For SiO2 (P6_322), the volume per atom depends on the biaxial strain in the (11-20) plane. This search finds the biaxial strain in the (11-20) plane that gives a volume per atom of 15.766 Å³, within 0.050 Å³. The calculations are done with r2SCAN in the unnamed plane-wave code. The available settings are limited to -1.5, -0.75, 0, +0.75 and +1.5 %.

The starting setting is 0 %. The calculated value there is 15.683 Å³. The value so far is too low. Since stretching a crystal usually gives it more volume, the next setting is taken from the side this points to. That setting is +0.75 %. It gives 15.915 Å³. The results for the neighbouring settings 0 % and +0.75 % enclose the target of 15.766 Å³. Both lie outside the tolerance. The workflow reports 0 % as the closest, with 15.683 Å³. A straight line through the two results crosses the target at about +0.27 %.